The aim is to find the pressure that brings the Fermi velocity of TiAlCu2 (Heusler) to 5.09 ×10⁵ m/s within 0.02 ×10⁵ m/s. We calculate this with PBEsol in VASP. We compute this quantity only at 0, 4, 8 and 16 GPa.

The search begins at 0 GPa, which yields 4.87 ×10⁵ m/s.

Because the first run sits at an extreme setting and its value falls short of the target, every remaining candidate lies on one side. The next run uses 4 GPa and yields 4.95 ×10⁵ m/s.

A linear estimate from the last two runs puts the target near 11.0 GPa, so we run at 8 GPa, the closest available setting, and obtain 5.02 ×10⁵ m/s.

Moving further, to 16 GPa, gives 5.14 ×10⁵ m/s, as the previous step went the right way but stopped short of the target.

Neither 8 GPa nor 16 GPa yields a result within the tolerance, although the target of 5.09 ×10⁵ m/s lies between them. We report 16 GPa as the closest, with 5.14 ×10⁵ m/s, and a straight line through both results meets the target at about 12.7 GPa.